# Finding the biaxial strain in the (001) plane that gives CsO2 (I4/mmm) the wanted volume per atom

I want to find the biaxial strain in the (001) plane at which CsO2 (I4/mmm) has a volume per atom of 22.27 Å³, to within 0.07 Å³. The runs use PBEsol in VASP. The setup allows runs at -3.6, -2.4, -1.2 and 0 %, with no settings in between or beyond these.

I start at -1.2 %, which gives 21.77 Å³. So far the result is too low. It is known that stretching a crystal usually gives it more volume. That points to 0 % as the next setting, and it gives 22.25 Å³. With this result inside the tolerance, the search is complete after two runs.